Finding the strain along [001] under uniaxial stress at which CaF2 (fluorite) reaches a target minimum optical phonon frequency

At which strain along [001] under uniaxial stress does the minimum optical phonon frequency of CaF2 (fluorite) reach 245.70 cm⁻¹, within 0.60 cm⁻¹? We answer this with PBEsol calculations in VASP. The available settings are 0, +1, +2 and +3 %. Runs at any other setting are not possible.

At 0 %, the first run gives 254.02 cm⁻¹. The first run already sat at an end of the range and came out too high. So the search can only move in one direction. We try +2 % next. It gives 245.91 cm⁻¹. This meets the target. The search is over after two runs.